**Which share of Si replaced by Pb gives SiGeSn2 (P3m1) the wanted lattice parameter c**

For SiGeSn2 (P3m1), we vary the share of Si replaced by Pb and calculate the lattice parameter c with PBEsol in VASP until it meets 7.359 Å, within 0.020 Å. The available runs cover 0, 25, 50, 75 and 100 % and no other settings.

At 100 %, the first calculation yields 7.473 Å. The first run uses a setting at the end of the available range and gives a value that is too high. Only settings on one side remain, so the next run uses 50 %, which gives 7.281 Å.

The last two runs, joined by a straight line, point to roughly 70 %. At 75 %, the nearest available setting, the result is 7.372 Å. With the result inside the tolerance around the target of 7.359 Å, the search finishes after three runs.